## A target mean nearest-neighbour distance among crystals that contain iridium

Which of 14 crystals that contain iridium has a mean nearest-neighbour distance of 2.479 Å, within 0.030 Å? The mean nearest-neighbour distance is calculated with SevenNet-0 in SevenNet, one candidate at a time.

For every candidate the mean atomic mass is known in advance:

| candidate | structure | mean atomic mass (u) |
|---|---|---|
| V5Ir | Cmmm | 74.5 |
| NiCuIr2 | P-6m2 | 126.7 |
| Sr4IrRuO8 | C2/m | 55.1 |
| Ni2IrSi6 | P-3m1 | 53.1 |
| NiPtIr2Si4 | Pm | 93.8 |
| LuIr | CsCl type | 183.6 |
| ZrVIrSi2 | I-4m2 | 78.1 |
| Li3IrN | Pm-3m | 45.4 |
| PtIrSiGe | Pm | 122.0 |
| MnIr3 | Cu3Au type | 157.9 |
| In6IrSi2O8 | Fm-3m | 62.7 |
| TaCo2Ir | P4/mmm | 122.8 |
| Al4NiIr2Ru | Cmmm | 81.5 |
| HfFeIr6 | Fm-3m | 173.5 |

In earlier results for crystals that contain iridium, mean atomic mass and mean nearest-neighbour distance mostly rise together. A candidate with a higher mean atomic mass is therefore expected to have a larger mean nearest-neighbour distance.

1. First: Ni2IrSi6. Result: 2.348 Å.
2. Since the value is too low, ZrVIrSi2 is tried next for its higher mean atomic mass of 78.1 u. It gives 2.483 Å.

A match. Search finished after two runs.